Which strain along [100] under uniaxial stress gives Ni2Pt2Si3Ge (Pm) a volume per atom of 13.578 Å³? We accept results within 0.009 Å³. The calculations use VASP with PBEsol. The available settings are -2, -1, 0, +1 and +2 %. Runs at any other setting are not possible.

The first run, at 0 %, gives 13.644 Å³. So far the result is too high. Because stretching a crystal usually gives it more volume, the next setting is -2 %. It gives 13.553 Å³. Fit a straight line to the last two points. It predicts the target at about -1.5 %. So we try -1 %, which gives 13.597 Å³. No setting meets the target. The target of 13.578 Å³ lies between the results for -2 % and -1 %, which are neighbours. Neither result is within the tolerance. The closest is -1 %, with 13.597 Å³. A straight line between the two results reaches 13.578 Å³ at about -1.4 %.

All runs described above are listed here in order.

```
strain (%)  volume per atom (Å³)
0                         13.644
-2                        13.553
-1                        13.597
```